Goal: find the pressure at which the mean nearest-neighbour distance of PtSn2Se2S4 (P3m1) reaches 2.5516 Å, within 0.0009 Å. Calculated with PBE+D3(BJ) in GPAW. We can compute at 0, 1, 2, 3 and 4 GPa and at no other settings.

Initial setting 0 GPa. Got 2.5564 Å.

Value too high at this point. Pressure usually brings the atoms closer together, so we try 1 GPa next. The run gives 2.5518 Å.

That is within the tolerance. We stop here.